To identify which of 11 crystals that contain indium reaches a maximum zone-centre phonon frequency without LO shift of 210 cm⁻¹ within 10 cm⁻¹, the maximum zone-centre phonon frequency without LO shift is calculated candidate by candidate with LDA as implemented in CP2K.

As a starting point, the volume per atom of each candidate, as determined in earlier calculations, is shown below.

```json
[
  {"candidate": "In2Te2S (R-3m)", "volume per atom (Å³)": 26.8},
  {"candidate": "GaIn3Sb2As2 (Pmm2)", "volume per atom (Å³)": 29.2},
  {"candidate": "GaInSbP (P3m1)", "volume per atom (Å³)": 26.3},
  {"candidate": "InSe (C2/m)", "volume per atom (Å³)": 24.9},
  {"candidate": "YInN2 (P4/mmm)", "volume per atom (Å³)": 13.3},
  {"candidate": "In2Te3 (Cmc2_1)", "volume per atom (Å³)": 32.5},
  {"candidate": "GaInSbN (Pmm2)", "volume per atom (Å³)": 20.3},
  {"candidate": "In2SbAs (R3m)", "volume per atom (Å³)": 30.7},
  {"candidate": "AlIn2Sb2As (P3m1)", "volume per atom (Å³)": 29.8},
  {"candidate": "GaInGe2Te5 (R3m)", "volume per atom (Å³)": 27.0},
  {"candidate": "GaInBiP (Pmm2)", "volume per atom (Å³)": 27.4}
]
```

In earlier results for crystals that contain indium, crystals with a larger volume per atom were mostly found to have a lower maximum zone-centre phonon frequency without LO shift, and this was taken into account in choosing the next candidate.

Calculation of GaIn3Sb2As2 as the first candidate yields 229 cm⁻¹.

The result lies above the target. Accordingly, AlIn2Sb2As, whose volume per atom of 29.8 Å³ is larger, is calculated next and gives 319 cm⁻¹.

The result for AlIn2Sb2As moved away from the target, contrary to the rule of thumb, so the volume per atom alone does not decide the outcome. The search is nevertheless continued. To lower the result, a crystal with a larger volume per atom is selected: In2Te3 (32.5 Å³). Its calculation yields 190 cm⁻¹.

From a straight line through the last two points, the target is expected near a volume per atom of 32.1 Å³. Among those remaining, In2SbAs (30.7 Å³) is nearest, and its calculation gives 211 cm⁻¹.

This crystal meets the target within the tolerance and is thus the one being looked for.